**Finding the biaxial strain in the (0001) plane that gives AlGa4InP6 (R3) a chosen strain normal to the plane**

Calculations with r2SCAN+D3(BJ) in the unnamed plane-wave code are used to find the biaxial strain in the (0001) plane at which the strain normal to the plane of AlGa4InP6 (R3) comes to 0.391 %, within 0.080 %. The available runs cover -2, -1, +1 and +2 % and nothing in between.

We start at -2 % and obtain 0.869 %. The value so far is too high. Since a crystal that is stretched in a plane usually gets thinner across it, the next setting to try is +1 %, which gives -0.393 %. Treating the change between the last two runs as linear, we expect the target near -0.9 %. The run at -1 %, the nearest available, gives 0.427 %. This result falls inside the tolerance, and the search stops here.

The following table collects each run described so far, from first to last.

| strain (%) | normal strain (%) |
|---|---|
| -2 | 0.869 |
| 1 | -0.393 |
| -1 | 0.427 |